The aim is to identify, among 14 crystals of space group Pmmm that contain fluorine, a crystal with a band gap within 0.10 eV of 2.95 eV. The band gap is obtained with PBE in GPAW 26.7.0 for a single candidate at a time. Previous calculations have established the formation energy of all candidates. The values are collected in the table that follows.

| candidate | formation energy (eV/atom) |
|---|---|
| HfGe3F10 | -2.4012 |
| ZrPb3F10 | -2.7527 |
| Ti2Pb2N3F3 | -1.3700 |
| ZrWO4F2 | -2.6409 |
| ZrTeO4F2 | -2.0015 |
| TiPb3F10 | -2.5510 |
| KAlAgF5 | -2.6931 |
| Ba3HfF10 | -3.7418 |
| CsCdIF2 | -1.9047 |
| HfPb3F10 | -2.7506 |
| Mg3HgF8 | -2.9290 |
| HfSn3F10 | -2.6291 |
| Hf2Pb2N3F3 | -1.4870 |
| CsPbIF2 | -2.0388 |

Among crystals of space group Pmmm that contain fluorine, a higher formation energy has generally gone together with a smaller band gap in earlier results, and the search makes use of this.

Ba3HfF10 is calculated first and gives 5.25 eV. Being too high, this result points to a crystal with a higher formation energy. The choice falls on Mg3HgF8 (-2.9290 eV/atom), which yields 2.90 eV. This crystal therefore meets the requirement, and the search ends.